Among 9 films that contain titanium, one with a density of states near the Fermi level of 1.0 states/eV per atom, within 0.1 states/eV per atom, is sought. Calculations use r2SCAN in the unnamed plane-wave code, one candidate per run. Candidate mean nearest-neighbour distances from earlier calculations are tabulated below.

```
candidate	crystal structure	film	mean nearest-neighbour distance (Å)
TiC(001)	rock salt	10.7 Å	2.12
TiSi2(110)	Fddd	4.1 Å	2.43
HfTiSi3Ge(100)	C2	4.3 Å	2.49
Ti3Nb3S2O10(010)	–	10 Å, S at the surface	1.98
TiW7(010)	Cmmm	6.7 Å	2.69
Ti3MoSi2C6(100)	C2	14.5 Å	1.91
TiV2C2(11-20)	R-3m	5.9 Å	1.95
Hf2Ti2PtSi6Ge(100)	–	9 Å, Pt at the surface	2.54
Ti3CoPd2Ge3(010)	Amm2	5.7 Å	2.52
```

For films that contain titanium, earlier results show that those with a larger mean nearest-neighbour distance mostly have a higher density of states near the Fermi level. The next candidate is chosen on this basis.

The first candidate is TiV2C2(11-20), with a density of states near the Fermi level of 0.6 states/eV per atom. Since the value falls short of the target, TiSi2(110) is chosen next for its larger mean nearest-neighbour distance of 2.43 Å. Result: 0.4 states/eV per atom. Against the rule of thumb, TiSi2(110) moved the result away from the target. The mean nearest-neighbour distance does not determine the outcome alone. The search goes on. Since the value falls short of the target, TiW7(010) is chosen next for its larger mean nearest-neighbour distance of 2.69 Å. Result: 1.0 states/eV per atom. This crystal meets the target of 1.0 states/eV per atom within tolerance. The search ends after three runs.